Target: an effective electron mass of 0.29 mₑ, within 0.04 mₑ, among 10 crystals that contain hafnium. Each candidate is calculated in turn using optB88-vdW in CP2K. Structures come from an earlier relaxation with PBEsol. Earlier calculations supply the minimum direct gap for the candidates, tabulated here.

<table>
<tr><th>candidate</th><th>minimum direct gap (eV)</th></tr>
<tr><td>HfSi5C6 (P3m1)</td><td>1.16</td></tr>
<tr><td>ZrHfO4 (I-4m2)</td><td>4.40</td></tr>
<tr><td>Hf4SeS7 (R3m)</td><td>0.49</td></tr>
<tr><td>ZrHfO4 (Pc)</td><td>3.89</td></tr>
<tr><td>Zr3HfO8 (Cmmm)</td><td>3.45</td></tr>
<tr><td>HfSi4C5 (P3m1)</td><td>1.10</td></tr>
<tr><td>Rb4HfSe4 (P-43m)</td><td>2.52</td></tr>
<tr><td>HfSiC2 (P6_3mc)</td><td>1.12</td></tr>
<tr><td>HfO2 (P2_1/c)</td><td>4.12</td></tr>
<tr><td>SrSc2HfO6 (Imm2)</td><td>3.93</td></tr>
</table>

Earlier results suggest that, within crystals that contain hafnium, the effective electron mass is mostly larger where the minimum direct gap is larger. This informs the next choice.

The first candidate is Rb4HfSe4, with an effective electron mass of 0.38 mₑ. Too high, so the search moves to a smaller minimum direct gap and takes HfSi5C6, with 1.16 eV. The result is 0.47 mₑ. Contrary to the rule of thumb, the result for HfSi5C6 moves away from the target, so the minimum direct gap is only a rough guide. The search continues. As the value is above the target, Hf4SeS7 is chosen next for its smaller minimum direct gap of 0.49 eV. It yields 0.28 mₑ. Hf4SeS7 meets the target with 0.28 mₑ, after three runs.